Out of 12 crystals that contain carbon, one with an elastic constant C33 of 205 GPa is wanted, within 20 GPa. The elastic constant C33 of each candidate is calculated separately, with PET-MAD-S 1.6 in UPET.

The table below lists the formation energy of every candidate, taken from earlier calculations.

```
candidate,formation energy (eV/atom)
Zr2Si3C5 (R3m),-0.09
Lu6ZnGeC2 (P4/mmm),-0.60
Ti3MoC4 (I4/mmm),-0.84
CdHgC2N4 (R-3m),0.17
TaMoSiC (R3m),-0.30
Hf2TiC2N (I4mm),-1.41
Nb2C (CdI2 type),-0.61
BaCd2TeC (P3m1),-0.10
NbAlC (R3m),-0.30
Nb2W2CN (P4mm),-0.61
ZrTa5CN5 (P3m1),-1.26
Ge2Sn3PbC2 (R3m),0.74
```

Since earlier results for crystals that contain carbon mostly pair a higher formation energy with a lower elastic constant C33, the formation energy of each candidate serves as a guide to its elastic constant C33.

1. First, Nb2W2CN is calculated, giving 484 GPa.
2. This is too high, so the next candidate has a higher formation energy: CdHgC2N4, whose formation energy is 0.17 eV/atom. It gives 220 GPa.

That value is close enough to 205 GPa, so this crystal is the one sought, found after two runs.